This section finds the biaxial strain in the (100) plane that gives YScIn2N4 (Cm) an in-plane stress of 7.2 GPa. The tolerance is 0.8 GPa. PET-MAD-S 1.6 calculations in UPET 0.3.1 are used. The choice of setting is limited to -2, -1, +1 and +2 %.

The search begins at -1 %, which gives -4.1 GPa. The value so far is too low. Since more stretching needs more tensile stress, the next setting is +1 %. It gives 3.8 GPa.

A linear estimate from the last two runs puts the target near +1.9 %. We run at +2 %, the closest setting, and get 7.2 GPa. This value is within the tolerance of the target. The search took three runs in total.